The question for this entry: which of 16 crystals of space group Pm has a Young's modulus of 127.4 GPa, within 10.0 GPa? We calculate the Young's modulus with PET-MAD-S 1.6 in UPET 0.3.1, one candidate at a time. From earlier calculations we already know the mean nearest-neighbour distance of every candidate. Here they are:

```
candidate      mean nearest-neighbour distance (Å)
SiC3N4                                        1.49
Pt4SiSn3                                      2.58
TiPt3Si4                                      2.47
NbW2CN2                                       2.04
Pd4Si3Ge                                      2.45
AlGaIn6N8                                     2.05
AlGa2InSb2As2                                 2.55
Sc6AlIn3N10                                   2.21
Ga2Tl2SeS3                                    2.48
Al3GaP4                                       2.37
Al5Ga3Sb4As4                                  2.53
Al3GaSb4                                      2.67
ZrHf2TiSi4                                    2.54
Al2Ga2SbAsP2                                  2.42
Hg6TeSe3S2                                    2.64
GaIn3AsN3                                     2.15
```

A useful guide for crystals of space group Pm: in earlier results, a larger mean nearest-neighbour distance mostly came with a lower Young's modulus. We choose candidates with this in mind.

We start with AlGa2InSb2As2, which gives 77.0 GPa. To bring the value up we choose a smaller mean nearest-neighbour distance: Al2Ga2SbAsP2 has 2.42 Å and gives 97.2 GPa. Fitting a straight line to the last two results gives an estimated mean nearest-neighbour distance of 2.23 Å. Sc6AlIn3N10, at 2.21 Å, is the best match left. It yields 322.7 GPa. A straight line through the last two results puts the target at a mean nearest-neighbour distance of about 2.39 Å. Of the candidates left, Al3GaP4 comes nearest (2.37 Å), and it gives 121.2 GPa. That is close enough to 127.4 GPa, and this crystal is the one we were after.